Finding the pressure that gives Ga2InAsP2 (P3m1) a chosen minimum direct gap

This section searches for the pressure that gives Ga2InAsP2 (P3m1) a minimum direct gap of 0.932 eV, within 0.010 eV, using r2SCAN in VASP 6.6.1. The available settings are 0, 2, 4 and 6 GPa. Calculations at any other setting cannot be requested.

Our first setting is 6 GPa. The result is 0.950 eV.

With the first result too high and the first setting already at the edge of the range, there is only one direction left to search. Running 4 GPa next gives 0.901 eV. The search ends without a setting inside the tolerance. The target of 0.932 eV falls between the results of 4 GPa and 6 GPa, two neighbouring settings, but neither lands close enough. The better of them is 6 GPa, at 0.950 eV. Linear interpolation between the two results gives about 5.3 GPa for the target.